Here the goal is a mean nearest-neighbour distance of 2.66 Å, to within 0.03 Å, and the candidates are 9 crystals that contain gallium. Using r2SCAN in VASP, we calculate them one at a time. What we already know is the mean atomic mass of each crystal:

```
candidate           mean atomic mass (u)
YSc6GaN8 (P-1)                     33.78
GaB5As3P3 (P3m1)                   36.79
Al2GaInSb3As (Pm)                  84.84
ZnAlGaO4 (I-4)                     32.30
Ga5In2As7 (Cm)                     78.76
GaInSb2 (Pmn2_1)                  107.02
AlGaAsN (Pm)                       46.41
ScGa3 (Cu3Au type)                 63.53
Ga3Sb2N (Cc)                       77.78
```

Previous results give us a rule of thumb for crystals that contain gallium. When their mean atomic mass is higher, their mean nearest-neighbour distance is mostly larger too, and this guides the choice.

The search begins with AlGaAsN, giving 2.03 Å. That falls short of the target, which points to a higher mean atomic mass. The choice is Al2GaInSb3As, with a mean atomic mass of 84.84 u, and it comes out at 2.60 Å. The result is below the target, so we turn to a crystal with a higher mean atomic mass, namely GaInSb2 (107.02 u), which gives 2.70 Å. After three runs, the search comes up empty. Going by the results so far and the rule that guided the search, the crystal we want should have a mean atomic mass between 84.84 u and 107.02 u, yet none of the remaining candidates falls in that window. The closest result was that of GaInSb2, at 2.70 Å.